**Nb3Sn (Pm-3n): the biaxial strain in the (001) plane that gives a wanted density of states near the Fermi level**

Question: which biaxial strain in the (001) plane gives Nb3Sn (Pm-3n) a density of states near the Fermi level of 1.21 states/eV per atom, to within 0.01 states/eV per atom? Runs with VASP at the r2SCAN level settle it. We can run at 0, +0.5, +1 and +1.5 % and at no other setting.

The first run, at +1.5 %, gives 1.17 states/eV per atom. With the first run at an extreme setting and its value too low, the search can only continue to one side. +1 % gives 1.21 states/eV per atom. This lies close enough to the target of 1.21 states/eV per atom, and the search is complete after two runs.